At what strain along [100] under uniaxial stress does the minimum direct gap of W4TeS7 (Cm) come to 1.46 eV, within 0.01 eV? This is settled by calculations with VASP using PBE+D3(BJ). In practice this question can only be addressed at -1.6, -0.8, 0, +0.8 and +1.6 %, since these are the only settings at which runs are possible.

Starting at 0 %, one obtains 1.48 eV.
Being too high, the value calls for a second run to find the direction, and at −0.8 % this yields 1.46 eV.
This lies within the tolerance, and the search ended there.